Goal: find the biaxial strain in the (0001) plane at which NaInO2 (R-3m) has a band gap of 1.785 eV, give or take 0.008 eV. Method: PBEsol in FLEUR MaX-R8.1. The geometries used here were relaxed with PBE first. For this check, the available settings are 0, +0.8, +1.6 and +2.4 %, so the answer has to come from one of those.

First run at 0 %: 1.829 eV.
The value from the first run is too high, and that run used the end setting of the range. So the only settings worth trying are on the opposite side. With +1.6 % the result is 1.740 eV.
A straight line through the last two runs reaches the target at about +0.79 %. The nearest available setting is +0.8 %, which gives 1.786 eV.
Good enough. The search ends here, after three runs in total.